The task for Si5Pb3 (Pmm2) is to find the biaxial strain in the (001) plane that brings its strain normal to the plane to -1.104 %, within 0.200 %, using r2SCAN calculations in the unnamed plane-wave code. Available settings for the runs: -2, -1, +1 and +2 %, and no others.

Starting point -1 % yields 1.152 %. Current result is too high, and a crystal that is stretched in a plane usually gets thinner across it. That points to +2 %, which comes out at -1.985 %. Drawing a straight line through the two latest results puts the target at about +1.2 %, so +1 % is used as the nearest available setting. Result: -1.024 %. This meets the tolerance. Search finished.